The task is to find the biaxial strain in the (001) plane at which the density of BaCu2Se2 (I4/mmm) reaches 6.862 g/cm³, within 0.008 g/cm³. Calculations with PBEsol in VASP answer this. Calculations are available only at -1.5, -1, -0.5 and 0 %.

The search starts at 0 %. The result is 6.807 g/cm³.

A result that is too low calls for a change of setting. The change is chosen because stretching a crystal usually lowers its density. -0.5 % is taken next. It yields 6.845 g/cm³.

The change was in the right direction but too small. So the search moves on to -1 %. The value there is 6.883 g/cm³.

The search ends without a match. The results for the adjacent settings -1 % and -0.5 % bracket the target of 6.862 g/cm³. Both miss the tolerance. The nearer result is 6.845 g/cm³, from -0.5 %. A straight line between them crosses the target at about -0.72 %.